We have 10 crystals of space group I4_1/amd. We want one whose bulk modulus is 52.25 GPa, give or take 5.00 GPa. The bulk modulus comes from PBEsol calculations in VASP 6.6.1, one crystal after another. The table lists the mean nearest-neighbour distance for each candidate. These values come from earlier calculations.

\begin{tabular}{lr}
\hline
candidate & mean nearest-neighbour distance (Å) \\
\hline
ScSbO4 & 1.93 \\
Si & 2.48 \\
NbBiO4 & 1.93 \\
AuCl & 2.29 \\
ZrTiO4 & 1.85 \\
ScAsO4 & 1.78 \\
ScNO4 & 1.50 \\
LiTiO2 & 2.01 \\
LiInS2 & 2.56 \\
YTaO4 & 1.92 \\
\hline
\end{tabular}

Earlier results for crystals of space group I4_1/amd show that a larger mean nearest-neighbour distance mostly goes with a lower bulk modulus. This guides the choice. We start with ZrTiO4. The result is 200.45 GPa. Too high. We move to a larger mean nearest-neighbour distance and pick LiInS2, whose mean nearest-neighbour distance is 2.56 Å. This gives 53.50 GPa. So the search ends with this crystal, close enough to 52.25 GPa.